Calculations with rigid-ion Morse (LAMMPS) were used to establish which biaxial strain in the (100) plane brings the density of ScAl3O6 (Cm) to 3.72 g/cm³, with a tolerance of 0.01 g/cm³. Runs are restricted to -0.5, 0, +0.5 and +1 %.

The first run, at 0 %, gives 3.75 g/cm³.

It is known that stretching a crystal usually lowers its density. With the current value too high, +1 % is chosen next and yields 3.68 g/cm³.

From a straight line through the two most recent results, the target should be met at roughly +0.43 %. At +0.5 %, the nearest available setting, the result is 3.72 g/cm³.

The result meets the target of 3.72 g/cm³ within the tolerance, which ends the search.